# A target density sought within crystals that contain molybdenum

From a set of 10 crystals that contain molybdenum, a crystal with a density of 15.3 g/cm³ (tolerance 0.3 g/cm³) is sought. The calculations are carried out with PET-OMat-S in UPET, for one candidate at a time.

The following table lists the candidates together with their mean atomic mass, which is already known.

| candidate | mean atomic mass (u) |
|---|---|
| Ta3W4Mo (Pm) | 171.8 |
| Ta2NbWMo2C3N3 (Cm) | 75.7 |
| Fe2Mo (P6_3/mmc) | 69.2 |
| Ta2NbCo8Mo (P3m1) | 85.2 |
| LaMo2B2 (I4/mmm) | 70.5 |
| W4Mo3 (Fmmm) | 146.2 |
| NbWMo2Si2C2 (P3m1) | 68.6 |
| Hf2Mo2CN3 (P-6m2) | 75.4 |
| V3Al2Mo3 (Pmm2) | 61.8 |
| Al9CdFeMo (P-6m2) | 42.3 |

Earlier results for crystals that contain molybdenum show that those with a higher mean atomic mass mostly have a higher density. This trend guides the choice of the next candidate.

For the first candidate, Ta2NbCo8Mo, the calculation yields 11.3 g/cm³.

This lies below the target. With its higher mean atomic mass of 146.2 u, W4Mo3 is calculated next and gives 15.2 g/cm³.

This is close enough to the target of 15.3 g/cm³, and the search concludes with this crystal after two runs.